Which of 8 crystals of space group Immm has a maximum zone-centre phonon frequency without LO shift of 420 cm⁻¹, within 10 cm⁻¹? We calculate the maximum zone-centre phonon frequency without LO shift one candidate at a time with MACE-MPA-0+D3(BJ) in MACE.

For each candidate, the mean nearest-neighbour distance is known from earlier calculations and appears below.

```
candidate  mean nearest-neighbour distance (Å)
BaSr4O5                                 2.5614
Mg2SnTe3                                2.9534
YIn4N5                                  2.3325
YAl4N5                                  2.0345
SrCa2O3                                 2.3314
YSc2N3                                  2.2634
Li2AgCl3                                2.5316
YSc2In2N5                               2.2709
```

Earlier results give us a hint for crystals of space group Immm. Those whose mean nearest-neighbour distance is larger mostly have a maximum zone-centre phonon frequency without LO shift that is lower, so we pick candidates with that in mind. First up is YSc2In2N5. Its maximum zone-centre phonon frequency without LO shift is 582 cm⁻¹. With the result above the target, the next choice is BaSr4O5, which has a larger mean nearest-neighbour distance of 2.5614 Å. Its result is 426 cm⁻¹. That meets the target of 420 cm⁻¹, and this crystal is the one we were after.